This search covers 12 crystals of space group I-4m2. The goal is a transverse speed of sound of 4.522 km/s within 0.050 km/s, and we calculate candidates one at a time using PET-OMat-S in UPET.

Below is the volume per atom of each candidate, as found in earlier calculations.

| candidate | volume per atom (Å³) |
|---|---|
| Hg3SeS2 | 28.22 |
| Zn3SeS2 | 21.30 |
| In5As2N3 | 20.79 |
| MgHg4Se5 | 30.00 |
| GaIn2Bi3 | 38.16 |
| Al2CuAsTe2 | 26.41 |
| CdHgSeS | 28.41 |
| Zn2Cd3TeS4 | 25.37 |
| Mg5TeSe4 | 28.37 |
| Cs2RbGa9 | 26.77 |
| Zn5Se2S3 | 21.52 |
| MnCoB2 | 8.03 |

Among crystals of space group I-4m2, a larger volume per atom has mostly gone with a lower transverse speed of sound in earlier results. We use that to guide the choice. We start with In5As2N3, which gives a transverse speed of sound of 2.124 km/s. Below the target. MnCoB2 has a smaller volume per atom, 8.03 Å³, and gives 4.535 km/s. That fits the target of 4.522 km/s, so this crystal is the answer.